The goal is to find the biaxial strain in the (0001) plane that brings the band gap of ZnS (P6_3mc) to 4.84 eV, with a tolerance of 0.02 eV. Each run is an MN15 calculation in VASP. The structures used here come from an earlier relaxation with PBEsol. The settings you can choose from are 0, +1.2, +2.4 and +3.6 %, and nothing in between can be run.

The calculation at 0 % comes out at 4.91 eV. Our first run sat at the end of the range of settings, and its value came out too high. Only settings on one side remain, so we try +2.4 % next, which gives 4.70 eV.

A linear estimate based on the last two runs points to about +0.8 %. We take the nearest available setting, +1.2 %, which gives 4.85 eV. The result is within the tolerance, and the search is finished after three runs.